The aim is to find which of 11 crystals that contain titanium has a bulk modulus of 63.45 GPa to within 7.00 GPa. Candidates are taken one at a time and calculated with PET-OMat-S in UPET. From earlier calculations, the mean nearest-neighbour distance of each candidate is already known. The values are listed below.

| candidate | mean nearest-neighbour distance (Å) |
|---|---|
| TiCr2Ga5 (I4/mmm) | 2.6295 |
| TiNiSi4 (R-3m) | 2.3843 |
| TiNi9Mo2 (R3m) | 2.5117 |
| Ti8Mn4BeOs3 (Pm-3m) | 2.6167 |
| Hf4TiCrC2N4 (Amm2) | 2.1634 |
| TiMoC (P3m1) | 2.1159 |
| TiV3Mo8 (P-4m2) | 2.7308 |
| TiW2CN2 (P-6m2) | 2.1709 |
| Ti2TaNbCo12 (I4/mmm) | 2.5328 |
| NaTiNCl (R3m) | 2.3469 |
| HfTiCr2N4 (P2/m) | 2.1095 |

In crystals that contain titanium, as earlier results show, the bulk modulus mostly decreases as the mean nearest-neighbour distance becomes larger. This served as our guide in the search.

The search begins with Hf4TiCrC2N4. Its bulk modulus is 236.16 GPa. Too high, so we move to a larger mean nearest-neighbour distance. The candidate TiCr2Ga5 has 2.6295 Å and gives 68.82 GPa. This crystal is the one the search was after. Finding it took two runs in total.